Which of 11 crystals of space group I-42d has a phonon-limited hole mobility at 300 K of 178 cm²/(V s), within 30 cm²/(V s)? We calculate the phonon-limited hole mobility at 300 K with r2SCAN in VASP, one candidate at a time. The mobility also draws on other calculations: HSE06 bands from VASP, and GGA electron–phonon couplings from Quantum ESPRESSO.

Earlier calculations provide the band gap of every candidate, as listed here.

```
candidate	band gap (eV)
B2TeC	0.45
MgGeN2	3.16
AlInP2	1.99
ZnBeS2	3.58
B2CS	1.64
BeSiN2	4.21
BeGeN2	3.79
ZnBeSe2	3.16
Al2CO	2.30
Al2CS	2.07
B2SeC	1.06
```

Earlier results for crystals of space group I-42d show that those with a larger band gap mostly have a lower phonon-limited hole mobility at 300 K. We use this to guide the choice among the candidates. First up is Al2CO. Its phonon-limited hole mobility at 300 K is 26 cm²/(V s). Too low. The next candidate should have a smaller band gap, so we pick B2CS, with 1.64 eV, and get 928 cm²/(V s). A linear estimate from the last two results suggests a band gap of roughly 2.19 eV. Al2CS, with 2.07 eV, is the nearest candidate left, and its result is 53 cm²/(V s). A straight line through the last two results puts the target at a band gap of about 2.01 eV. Of the candidates left, AlInP2 comes nearest (1.99 eV), and it gives 111 cm²/(V s). Here the search stops. If we follow the rule that guided it and take the results so far into account, the wanted crystal should have a band gap no lower than 1.64 eV and no higher than 1.99 eV. No untried candidate lies in that interval. Our closest result was for AlInP2, which gave 111 cm²/(V s).